Screening crystals that contain nickel by Debye temperature

Among 10 crystals that contain nickel, one with a Debye temperature of 398.1 K to within 10.0 K is sought. Each candidate in turn is calculated with PET-OMat-S in UPET 0.3.1. The mean nearest-neighbour distance of every candidate is known from previous calculations and is collected in the following table.

| candidate | structure | mean nearest-neighbour distance (Å) |
|---|---|---|
| TiNi2O4 | spinel | 1.919 |
| Mn2NiPd | P4/mmm | 2.578 |
| CoNi2 | CdI2 type | 2.471 |
| Ni2CuIr | Pmmm | 2.564 |
| MnNi4Pt2Ru | Pmm2 | 2.572 |
| ThNi5 | P6/mmm | 2.513 |
| Ni2Cu2Ir | R-3m | 2.530 |
| FeCo3Ni4B4 | Amm2 | 2.113 |
| Ni5PdSn2 | Pmm2 | 2.592 |
| Y4Mg2Ni2CuAg | Amm2 | 2.791 |

Previous results for crystals that contain nickel show mean nearest-neighbour distance and Debye temperature mostly moving in opposite directions, those with a larger mean nearest-neighbour distance having a lower Debye temperature. This guides the selection.

1. First, FeCo3Ni4B4 is calculated. Its Debye temperature comes out as 596.5 K.
2. The result is too high. The next candidate therefore has a larger mean nearest-neighbour distance: Ni2CuIr, at 2.564 Å, which gives 380.1 K.
3. A straight line through the last two results puts the target at a mean nearest-neighbour distance of about 2.526 Å. Among the crystals left, Ni2Cu2Ir comes nearest, with 2.530 Å, and it gives 393.5 K.

It is thus the crystal that was looked for.